Crystals of space group R3m screened by density

Which of 9 crystals of space group R3m had a density of 5.02 g/cm³, to within 0.09 g/cm³, was determined by calculating one candidate at a time with rev-vdW-DF2 in CP2K 2026.2.

The table below gave the known mean atomic mass of each candidate.

| candidate | mean atomic mass (u) |
|---|---|
| GeSnSe2 | 87 |
| GeSnTe2 | 112 |
| SiSnC2 | 43 |
| Si7GeC6 | 24 |
| GeBiSbS4 | 76 |
| WO2 | 72 |
| Al2TeSe | 65 |
| GeSnS2 | 64 |
| Ge4SnTe4Se | 100 |

Among crystals of space group R3m, a higher mean atomic mass had mostly gone with a higher density in earlier results, and the candidates were chosen accordingly. Calculation began with GeBiSbS4, whose density came out at 5.22 g/cm³. Since the value was above the target, the search moved to a lower mean atomic mass with WO2, at 72 u, which gave 10.53 g/cm³. With WO2, the result went the wrong way despite the rule of thumb, which showed that the mean atomic mass alone did not settle the matter. The search was continued. Since the value was above the target, the search moved to a lower mean atomic mass with Si7GeC6, at 24 u, which gave 3.36 g/cm³. A linear estimate from the last two results placed the target near a mean atomic mass of 35 u. The closest remaining candidate was SiSnC2, at 43 u, which gave 5.06 g/cm³. This crystal met the tolerance, and the search stopped after four runs.